This example asks at which biaxial strain in the (100) plane the mean nearest-neighbour distance of GeO2 (rutile) equals 1.898 Å, to within 0.002 Å. We answer it by calculations in UPET with PET-OMAD-S. Calculations are available only at the following settings: 0, +1.5, +3 and +4.5 %.

We start at 0 % and obtain 1.883 Å.

The value so far is too low. Since stretching a crystal usually moves its atoms apart, the next setting should lie on the side this indicates, so we try +1.5 %. It gives 1.899 Å.

This is within the tolerance of the target, so the search ends here.